Search among crystals that contain platinum for a given mean nearest-neighbour distance

The aim is to find which of 12 crystals that contain platinum has a mean nearest-neighbour distance of 2.872 Å, within 0.020 Å. The mean nearest-neighbour distance is calculated for one candidate at a time with PBEsol in VASP.

The mean atomic mass is already known for every candidate and is listed below.

| candidate | mean atomic mass (u) |
|---|---|
| CuPtSn2 (P-3m1) | 124.0 |
| MnNi5PdPt (Pmmm) | 81.2 |
| Cs4NiPtH4 (P4/mmm) | 78.9 |
| Pd3Pt2RuSi3 (Amm2) | 99.4 |
| PdPt3SiGe3 (Pm) | 117.2 |
| Ni2Pt3Ru (C2/m) | 133.9 |
| MnFeCo3Pt3 (R-3m) | 109.1 |
| PtSnTe2S2 (P2/m) | 105.5 |
| BaPtPb (P2_13) | 179.9 |
| RbKPt2O3 (R-3m) | 80.4 |
| Al3AgPtRh (P4mm) | 81.1 |
| InPt2Ir (P4/mmm) | 174.3 |

Earlier results for crystals that contain platinum show that those with a higher mean atomic mass mostly have a larger mean nearest-neighbour distance. This guides the choice of the next candidate.

For the first candidate, MnFeCo3Pt3, the mean nearest-neighbour distance comes out as 2.610 Å. The value falls short of the target, so the search moves to a higher mean atomic mass. InPt2Ir, at 174.3 u, gives 2.776 Å. Below target. Next is BaPtPb, chosen for its higher mean atomic mass (179.9 u), with the result 2.877 Å. The result matches the target of 2.872 Å within the tolerance, so this crystal is the one sought.